This entry follows a search among 9 crystals of two elements for a density of 2.84 g/cm³, to within 0.30 g/cm³. Each candidate was calculated in turn with PET-OMat-S in UPET.

The table below gives the mean atomic mass of each candidate, which is known beforehand.

| candidate | structure | mean atomic mass (u) |
|---|---|---|
| Si3C2 | Imm2 | 22 |
| Al5Cu | R-3c | 33 |
| Nb3Si | Pm-3n | 77 |
| FeCo | CsCl type | 57 |
| Ga2O3 | Pbcn | 37 |
| Sc2S3 | C2/m | 37 |
| PdBi2 | I4/mmm | 175 |
| Fe7Ru | P-6m2 | 61 |
| Mn2Ga5 | P4/mbm | 65 |

Within crystals of two elements, the mean atomic mass and the density have mostly risen together in earlier results: a higher mean atomic mass, a higher density. That helps decide where to look.

A first calculation for Ga2O3 yields a density of 6.33 g/cm³. That is too high, so a crystal with a lower mean atomic mass comes next: Si3C2, with a mean atomic mass of 22 u. It gives 3.01 g/cm³. That matches the target of 2.84 g/cm³, and the search ends with this crystal.